At which strain along [001] under uniaxial stress does the volume per atom of BAs (zinc blende) come to 13.514 Å³, within 0.010 Å³? We answer this with LDA calculations in VASP. The search is limited to the settings 0, +0.8, +1.6 and +2.4 %.

The search begins at 0 %. This gives 13.384 Å³.

The value so far is too low. We know that stretching a crystal usually gives it more volume. The next setting is therefore +0.8 %. It gives 13.447 Å³.

Draw a straight line through the last two points. It meets the target near +1.65 %. At +1.6 %, the closest setting, we get 13.511 Å³.

This matches the target of 13.514 Å³ within the tolerance. The search ends after three runs.